The aim is to find the pressure at which the minimum direct gap of HfTiO4 (Pmn2_1) reaches 2.065 eV, within 0.020 eV. Calculations with optB88-vdW in CP2K answer this. Structural relaxation was done separately, using PBE. Calculations could be carried out at 0, 5, 10 and 20 GPa and at no other settings.

Run one is at 10 GPa, with a result of 2.178 eV. The value is too high. A single run cannot show the trend, so we also run at 20 GPa. That gives 2.502 eV. Fitting a straight line to the last two runs points to about 6.5 GPa. We take 5 GPa as the nearest option. The result is 2.117 eV. The last change helped but was not enough. The next setting is 0 GPa, which gives 2.058 eV. This is close enough to the target value of 2.065 eV. The search therefore ends.